Of 9 crystals that contain cadmium, the one whose minimum direct gap equals 0.383 eV to within 0.050 eV is to be identified. Calculations are done singly, with PBEsol using GPAW. Structural relaxation was carried out separately, with r2SCAN, before the present calculations.

The candidates and their known values of the mean atomic mass are listed below.

```
candidate	mean atomic mass (u)
Ga2CdSe4 (I-4)	81.1
Cd3Te2Se (P3m1)	111.9
Cd2HgC3N6 (C2/m)	45.5
ZnCd3S4 (I-42m)	66.4
ZnCd3Se4 (Pm)	89.8
Cd2HgSeS2 (Imm2)	94.8
MgCd5SeS5 (P31m)	68.8
ZnCdTe2 (P3m1)	108.2
Sc2Cd3SnO8 (Cm)	48.1
```

Earlier results for crystals that contain cadmium show that those with a higher mean atomic mass mostly have a smaller minimum direct gap. This trend guides the choice of candidates here. The first calculation, for Ga2CdSe4, yielded 1.381 eV. As the value is too high, the search moved to a higher mean atomic mass, choosing Cd3Te2Se (111.9 u). The calculation gave 0.207 eV. The straight line through the two latest results met the target at a mean atomic mass of about 107.3 u, and ZnCdTe2, at 108.2 u, was the nearest candidate left. It gave 0.656 eV. The search ends here without a match. On the results so far and the rule that guided the search, the wanted crystal should have a mean atomic mass between 108.2 u and 111.9 u, yet none of the untried candidates falls in that range. The closest result was that of Cd3Te2Se, at 0.207 eV.